## Determination of the biaxial strain in the (001) plane at which SrEuAl8 (Cmmm) attains a specified mean nearest-neighbour distance

The task is to find the biaxial strain in the (001) plane at which SrEuAl8 (Cmmm) has a mean nearest-neighbour distance of 2.741 Å, to within 0.004 Å. The answer is sought through PBE calculations in VASP. Results can be obtained at -4.5, -3, -1.5 and 0 % and at no other setting.

A first run at -3 % gives 2.717 Å.
The search has so far produced a value that is too low. Because stretching a crystal usually moves its atoms apart, it proceeds to -1.5 %, where the result is 2.744 Å.
The result meets the target within the tolerance, and the search stops here, after two runs.